Finding the biaxial strain in the (001) plane at which Mg2SiSnN4 (C2) reaches a target mean nearest-neighbour distance

To locate the biaxial strain in the (001) plane at which Mg2SiSnN4 (C2) attains a mean nearest-neighbour distance of 1.9166 Å within 0.0010 Å, we performed SevenNet-l3i5 calculations in SevenNet 0.13.0 at several settings. The setup permits computations at 0, +1.2, +2.4 and +3.6 %, and no further settings are included in the series.

We begin at +3.6 %, where the calculation yields 1.9312 Å.

As the current result is too high and stretching a crystal usually moves its atoms apart, the search continues on the side this indicates, with +1.2 %. That run gives 1.9166 Å.

This lies within the tolerance around the target of 1.9166 Å, so the search ends here after two runs.